Finding the biaxial strain in the (001) plane that gives GeSnSeS (P2_1/m) a chosen in-plane stress

Our goal: tune the biaxial strain in the (001) plane until the in-plane stress of GeSnSeS (P2_1/m) comes to −2.09 GPa, to within 0.20 GPa. Each run is an r2SCAN+rVV10 calculation done in VASP. Keep in mind that runs are possible only at -2, -1, +1 and +2 %, and at no other setting.

At −1 %, our first calculation comes out at −0.94 GPa. Here the physics tells us where to go: more stretching needs more tensile stress. Our value is too high, so we step to −2 % and get −2.02 GPa. That is within the tolerance of the target, so the search ends here.